Calculations with MACE-MPA-0 in MACE 0.3.16 are used to find which of 10 crystals that contain vanadium has a bulk modulus of 144.60 GPa, within 7.00 GPa. They are made for one candidate at a time. The table below lists the formation energy of each candidate, as known from earlier calculations.

| candidate | structure | formation energy (eV/atom) |
|---|---|---|
| TaVN2 | Pmm2 | −0.9594 |
| VCrSe4 | Imma | −0.5352 |
| V6AuSi | Pm-3 | −0.2470 |
| Ta3Nb2VAsP5 | Cm | −0.8334 |
| HfVAlC | P3m1 | −0.5428 |
| TiTa2VC4 | P2/m | −0.6921 |
| VAlMoGe3 | Cm | −0.1937 |
| HfV2SiC2 | P3m1 | −0.4694 |
| Ti2VW3N6 | Imm2 | −0.8233 |
| Nb2V2CN3 | Imm2 | −0.7277 |

For crystals that contain vanadium, previous results indicate that the formation energy and the bulk modulus tend to move in opposite directions, those with a higher formation energy mostly having a lower bulk modulus. We use this to pick candidates. The search starts with HfV2SiC2. Its bulk modulus is 177.52 GPa. Too high. Following the rule of thumb, we choose V6AuSi, whose formation energy of −0.2470 eV/atom is higher, and find 159.76 GPa. To bring the value down, we move to a higher formation energy and take VAlMoGe3, at −0.1937 eV/atom. The calculation gives 143.55 GPa. With this, the crystal that matches the target of 144.60 GPa has been found.